Screening crystals of space group P2_1/m that contain sulfur for a target density

The question was which of 12 crystals of space group P2_1/m that contain sulfur had a density of 5.61 g/cm³, within 0.05 g/cm³. The density was calculated with PBE+D3(BJ) in VASP, one candidate at a time. The mean atomic mass of each candidate was already known and is listed in the following table.

```
candidate  mean atomic mass (u)
WSnS4                     71.80
As2SeSBr2                 70.11
Ga2SeS                    62.62
MoSnS4                    57.15
Sn2Se3S                   84.40
SbSI                      93.57
Mo2SeS3                   61.18
HfS3                      68.67
CdSCl                     59.97
In2SeS                    85.17
TiSeS                     52.97
ZrHfS4                    66.33
```

Among crystals of space group P2_1/m that contain sulfur, a higher mean atomic mass had mostly gone with a higher density in earlier results. The choice of candidates followed this trend.

1. Starting with In2SeS, the calculation gave 5.75 g/cm³.
2. The value lay above the target. The next candidate therefore had a lower mean atomic mass: Sn2Se3S, with 84.40 u, which gave 5.62 g/cm³.

With this, the crystal in question had been found, and the search concluded.